The aim is to find the share of O replaced by F at which the lattice parameter c of SnO2 (Pbcn) reaches 5.2889 Å, within 0.0060 Å. Calculations with PET-OMAD-S in UPET 0.3.1 are used to answer this. The choice is limited to 0, 3.12, 6.25 and 12.5 %, because runs were possible only at these settings.

The search begins at 12.5 %, and the result there is 5.3593 Å. With the first run at the limit of the range and its value too high, only the settings on the far side were left to try. 3.12 % came next and gave 5.2578 Å.

A linear estimate from the last two runs puts the target at about 6.0 %, so the next run is at 6.25 %, the nearest setting available. It gives 5.2850 Å. The result lies close enough to 5.2889 Å to count as a match, and the search stopped here.